At which biaxial strain in the (0001) plane does the density of Hf2CrN3 (P-3m1) come to 11.50 g/cm³, within 0.04 g/cm³? This is determined from PBE calculations carried out in Quantum ESPRESSO 7.5. Within the present scheme, calculations are possible exclusively at 0, +1.5, +3 and +4.5 %.

A first calculation at 0 % gives 11.61 g/cm³.
The current value is too high. It is known that stretching a crystal usually lowers its density. The search therefore moves to +3 %, which yields 11.25 g/cm³.
The straight line through the two most recent results meets the target at roughly +0.9 %. At +1.5 %, the nearest setting that can be used, the calculation gives 11.43 g/cm³.
The available settings do not include one that reaches 11.50 g/cm³ within the tolerance. The results for the neighbouring settings 0 % and +1.5 % lie on either side of it, with +1.5 % the closer at 11.43 g/cm³. Linear interpolation between these results gives about +0.9 %.